### Na2NbNO6 (R32): finding the pressure that gives the wanted density

At what pressure does the density of Na2NbNO6 (R32) come to 3.179 g/cm³ within 0.040 g/cm³? I determined this with SevenNet-l3i5 calculations in SevenNet 0.13.0. The available runs cover 0, 2.5, 5, 7.5 and 10 GPa and nothing in between.

The run at 2.5 GPa comes out at 3.002 g/cm³. With the value too low, I used what is known from physics: pressure raises the density. That pointed me to 5 GPa, and the run gave 3.202 g/cm³. This lies close enough to the target of 3.179 g/cm³, and I stopped after two runs. An interpolation between the runs puts exactly 3.179 g/cm³ at about 4.71 GPa.